This search looks for the biaxial strain in the (0001) plane that brings the mean nearest-neighbour distance of WMoSe4 (P-6m2) to 2.540 Å (tolerance 0.001 Å). Calculations use PBE+D3(BJ) in GPAW. The available settings are limited to -1.5, 0, +1.5 and +3 %, and the answer must be sought among these.

Starting point 0 %, result 2.530 Å.

With the value too low and knowing that stretching a crystal usually moves its atoms apart, we step over to +3 %. That run gives 2.550 Å.

Going by a linear estimate, about +1.5 %. The nearest setting is +1.5 %, giving 2.539 Å.

That is within the tolerance, so the search stops here after three runs.